The target is a strain normal to the plane of 0.5 % ± 0.1 % for AlInSbP (Pmm2). The required biaxial strain in the (010) plane is found from r2SCAN runs in VASP 6.6.1. Calculations are available only at -1.5, -0.75, +0.75 and +1.5 %.

Starting at +0.75 % gives -0.5 %. Because a crystal that is stretched in a plane usually gets thinner across it, a value that is too low points to -0.75 %. It gives 0.5 %. This is within tolerance of the target, and no further runs are needed.